Task: find the biaxial strain in the (001) plane at which ZnHgTeS (Pmm2) has a mean nearest-neighbour distance of 2.505 Å, within 0.001 Å. The runs use Stillinger-Weber in LAMMPS. The available settings are -0.8, 0, +0.8 and +1.6 %, and no others.

First run: 0 %. Result: 2.493 Å. The value so far is too low. We know that stretching a crystal usually moves its atoms apart. So the next setting is +0.8 %. It gives 2.499 Å.

Draw a straight line through the last two results. It meets the target near +1.60 %. So the next run is at +1.6 %, which gives 2.506 Å. This is within the tolerance of the target value. We stop here after three runs.